### Selecting a crystal by shear modulus among crystals that contain indium

Which of 10 crystals that contain indium has a shear modulus of 81.2 GPa, within 4.0 GPa? The shear modulus is calculated with MACE-MPA-0 in MACE 0.3.16, one candidate at a time. Each candidate's volume per atom, known from earlier calculations, is given in the following table.

```
candidate           volume per atom (Å³)
InSn3 (I-42d)                      28.25
GaIn3Cu4O8 (P-3m1)                 13.64
InNi (CsCl type)                   15.60
GaIn3Pt2 (P-4m2)                   21.65
Ga4InN5 (R-3m)                     10.34
In4AsPO10 (P1)                     13.55
Al5InAs3P3 (Cm)                    22.81
GdLuIn2 (Heusler)                  26.52
Sc8AlInN10 (P-1)                   11.32
Y2InSn5 (I4/mmm)                   26.12
```

Guiding the choice here is a trend from earlier results for crystals that contain indium, in which a larger volume per atom mostly comes with a lower shear modulus.

Starting with Sc8AlInN10, the shear modulus comes out as 141.0 GPa. GaIn3Pt2 follows, as its volume per atom of 21.65 Å³ is larger and the last result was too high. The result is 22.1 GPa. Using a straight line through the last two results, the target volume per atom is about 16.52 Å³. Among the remaining candidates InNi is closest, at 15.60 Å³, and yields 36.5 GPa. Since the result is too low, In4AsPO10 is chosen for its smaller volume per atom (13.55 Å³). It gives 42.4 GPa. The search ends without a match. Based on the results so far and the rule guiding the search, the wanted crystal should have a volume per atom between 11.32 Å³ and 13.55 Å³, but none of the untried candidates falls in that range. The closest result was that of In4AsPO10, at 42.4 GPa.